**Search over pressure for a target volume per atom of SiPbP2 (P3m1)**

Task: find the pressure at which SiPbP2 (P3m1) has a volume per atom of 23.623 Å³ (tolerance 0.200 Å³). Calculations are run with r2SCAN+rVV10 in VASP 6.6.1. Only the settings 0, 2, 4 and 8 GPa are available for calculation.

The search begins at 0 GPa, which gives 26.000 Å³.

The value so far is too high. Since pressure lowers the volume per atom, the next setting was taken on the side this indicates: 4 GPa, which gave 23.559 Å³.

The result lies within the tolerance of the target, so the search was ended after two runs.